We look for a bulk modulus of 40.74 GPa, within 5.00 GPa, among 11 crystals of space group Pm. Each candidate is calculated separately. The method is PET-OMAD-S+D3(BJ), the program UPET. The mean nearest-neighbour distance of every candidate is known from earlier calculations. Here they are.

```
candidate      mean nearest-neighbour distance (Å)
Si7PbC8                                       1.89
WMoTeSe2S                                     2.50
Bi4Sb4Te6Se5S                                 2.93
AlInBiP                                       2.51
ScAlGa2N4                                     1.92
Al3GaInAs5                                    2.44
SiGeSnN4                                      1.81
Bi4Sb4Te6SeS5                                 2.89
YAlGa2N4                                      1.93
Ga4In4As7P                                    2.46
Zr3HfPb4S12                                   2.56
```

Earlier results hold a useful hint for crystals of space group Pm. Those with a larger mean nearest-neighbour distance tend to have a lower bulk modulus. So the mean nearest-neighbour distance guides the search.

Our first choice is Ga4In4As7P. The calculated bulk modulus is 64.20 GPa. Too high. We need a larger mean nearest-neighbour distance, so we take Zr3HfPb4S12 (2.56 Å). It gives 40.67 GPa. The result is close enough to 40.74 GPa, and the search stops here.